For GaAlAs2 (R3m), the thickness of a film with (11-20) faces giving a band gap of 1.083 eV within 0.040 eV is located by calculations with PBE in CP2K. The geometries used here had been relaxed with PBEsol. Calculations are available only at the following settings: 4, 8, 12.1 and 16.1 Å.

The search starts at 4 Å, with a result of 1.712 eV. The first run used the extreme setting at one end of the available range, and its value was already too high. Only settings on one side of it could therefore bring the value down, and the next run used 12.1 Å, which gave 0.946 eV.

Between 4 Å and 12.1 Å, where the target lies, the next run is made at 8 Å. It gives 1.060 eV. The deviation from the target is within the tolerance. The search therefore ends.

All runs are collected in the following table in the order of execution.

| thickness (Å) | band gap (eV) |
|---|---|
| 4 | 1.712 |
| 12.1 | 0.946 |
| 8 | 1.060 |